The pressure at which the mean nearest-neighbour distance of BaZrPb2Se7 (Imma) reaches 2.786 Å, within 0.002 Å, is determined from PBEsol calculations performed with GPAW 26.7.0. The search was confined to the discrete settings 0, 1.5, 3 and 4.5 GPa.

The first run, at 0 GPa, gives 2.815 Å.

The current value was too high. Given that pressure usually brings the atoms closer together, a run at 3 GPa was carried out, and 2.786 Å was found. The result falls within the tolerance, and the search was terminated at this point.